For ZnSiO3 (R32), the strain along [0001] under uniaxial stress is sought that gives a minimum direct gap of 3.15 eV, with a tolerance of 0.02 eV. All runs use PBE in VASP. Calculations can be carried out at the following settings only: 0, +1.2, +2.4 and +3.6 %.

An initial run at 0 % returns 3.36 eV.

The first run used an end setting of the range and its result was too high, so only settings on one side remain. The next is +2.4 %, which gives 3.16 eV. The value is within the tolerance, which ends the search after two runs.